Which of the crystals that contain lead has the formation energy we want

Among 9 crystals that contain lead, is there one whose formation energy comes to −0.5544 eV/atom, within 0.0600 eV/atom? The formation energy of each candidate is worked out in turn, using PBEsol in VASP. Each candidate comes with a known mean atomic mass, listed here:

| candidate | structure | mean atomic mass (u) |
|---|---|---|
| Ca2RuPbO6 | P4/mmm | 48.4 |
| Ge2SnPb | R3m | 117.8 |
| HfRuPb2O6 | P4/mmm | 79.0 |
| ZrCo2PbO6 | P4/mmm | 51.2 |
| Pb3Se2S | Immm | 135.3 |
| Li4MgPbO4 | C2/m | 32.3 |
| Cs2PbSe3 | Cmcm | 118.3 |
| Pb5TeS4 | I-4m2 | 129.2 |
| SnPb3Te4 | P4/mmm | 156.3 |

Among crystals that contain lead, a higher mean atomic mass has usually gone hand in hand with a higher formation energy. That pattern steers the search.

First up is SnPb3Te4: its formation energy comes out at −0.3493 eV/atom. Since the value is above the target, a crystal with a lower mean atomic mass comes next. Pb3Se2S, whose mean atomic mass is 135.3 u, yields −0.5387 eV/atom. This crystal is the one the search set out to find.